**Search over pressure for a specified lattice parameter c of Cs2AuSbCl6 (P4/mmm)**

This memo sets out a search for the pressure giving Cs2AuSbCl6 (P4/mmm) a lattice parameter c of 10.624 Å within 0.030 Å, using PET-OMAD-S calculations in UPET 0.3.1. The settings that can be calculated are 0, 1, 2 and 3 GPa. Values in between cannot be run.

The first run, at 0 GPa, gives 11.126 Å. The result stands too high, and pressure usually shortens the lattice parameters. On that basis 2 GPa is chosen next and gives 10.631 Å. The value falls within tolerance, which concludes the search after two runs.